### Setting the effective electron mass of HfTi7O16 (P1) by strain along [001] under uniaxial stress

For HfTi7O16 (P1), the strain along [001] under uniaxial stress is sought that brings the effective electron mass to 1.645 mₑ, within 0.030 mₑ, using r2SCAN calculations in VASP. No setting other than -2, -1, 0, +1 and +2 % can be run.

Run one, at 0 %: 1.547 mₑ.

Below the target, and with one run the way to go is unclear. The run at +1 % gives 1.701 mₑ.

Between 0 % and +1 % the result crosses 1.645 mₑ, yet neither setting falls within tolerance. The nearer of the two is +1 %, giving 1.701 mₑ. Interpolating linearly between them gives about +0.6 % for the target.